Question: at which biaxial strain in the (0001) plane does the maximum zone-centre phonon frequency without LO shift of Zn3SeS2 (P3m1) reach 337 cm⁻¹, within 1 cm⁻¹? The answer is obtained from PBEsol calculations in VASP. Calculations are available only at -1.5, 0, +1.5 and +3 %.

Run 1: 0 %, result 332 cm⁻¹. This is too low. The direction of the dependence is not yet known, so a second run is made at +1.5 %. It gives 327 cm⁻¹. A straight line through the last two runs reaches the target at about -1.5 %. The nearest available setting is -1.5 %, which gives 337 cm⁻¹. The deviation from the target 337 cm⁻¹ is within the tolerance, so the search stops here.

Complete list of runs, in order of execution:

| strain (%) | max. phonon at Γ, no LO shift (cm⁻¹) |
|---|---|
| 0 | 332 |
| 1.5 | 327 |
| -1.5 | 337 |